Target: elastic constant C33 = 83.15 GPa ± 10.00 GPa. Candidates: 12 crystals of space group I4_1/a. Method: PET-MAD-S 1.6 in UPET, one candidate per run. For each candidate, the mean nearest-neighbour distance is available from earlier calculations. The values are these:

```
candidate  mean nearest-neighbour distance (Å)
Cu2PtO4                                   1.88
Cu2PdO4                                   1.88
Li4NF                                     1.93
CaWSe4                                    2.45
ZrGeO4                                    1.83
GeSnO4                                    1.83
CaWS4                                     2.32
TiV2H4                                    1.81
HfGeO4                                    1.83
Li4PH                                     2.01
MgMoO4                                    1.85
BaWS4                                     2.37
```

Among crystals of space group I4_1/a, a larger mean nearest-neighbour distance has in earlier results mostly gone with a lower elastic constant C33. The choice of candidates follows this rule. The first run, on ZrGeO4, yields 317.73 GPa. Since the value lies above the target, BaWS4 is chosen for its larger mean nearest-neighbour distance of 2.37 Å. It yields 46.50 GPa. From a straight line through the two latest results, the mean nearest-neighbour distance sought is about 2.30 Å, so CaWS4, whose mean nearest-neighbour distance of 2.32 Å is nearest among those remaining, is calculated next. It gives 55.91 GPa. Too low. Next: Li4PH, with a smaller mean nearest-neighbour distance (2.01 Å). Result: 78.74 GPa. This crystal is the one sought, and the search ends after four runs.